The aim is to identify which of 15 crystals that contain carbon has a mean nearest-neighbour distance of 1.951 Å within 0.010 Å. Candidates are calculated one after another with vdW-DF-cx in SIESTA 5.4.2.

For all candidates, the mean atomic mass is available in advance, as listed below.

```
candidate,mean atomic mass (u)
ZrNbC2 (P-3m1),52.0
Ta2VC3 (P-6),74.8
Zr3Al2W3C4 (P3m1),77.3
Si4GeC (P3m1),32.8
Al4SnC2 (R3m),35.8
ZrTi2VC4 (Pmmm),35.7
Zr2Hf2CN3 (C2/m),74.2
TiSiC2 (P6_3mc),25.0
NbC (rock salt),52.5
CF4 (C2/c),17.6
Hf2TiSi3C6 (P31m),46.8
Lu2H2C (I-4m2),72.8
Si2GeC (P-6m2),35.2
Zr2HfCN2 (P3m1),66.8
Ti3Al2W3C4 (P3m1),66.4
```

Earlier results for crystals that contain carbon show that those with a higher mean atomic mass mostly have a larger mean nearest-neighbour distance. This is used to guide the choice of candidates.

The first candidate is ZrTi2VC4, for which a mean nearest-neighbour distance of 2.141 Å is obtained.

This result is above the target, so a crystal with a lower mean atomic mass is taken next: TiSiC2, whose mean atomic mass is 25.0 u. It gives 1.945 Å.

The search ends here, since this crystal reaches the target of 1.951 Å within the tolerance after two runs.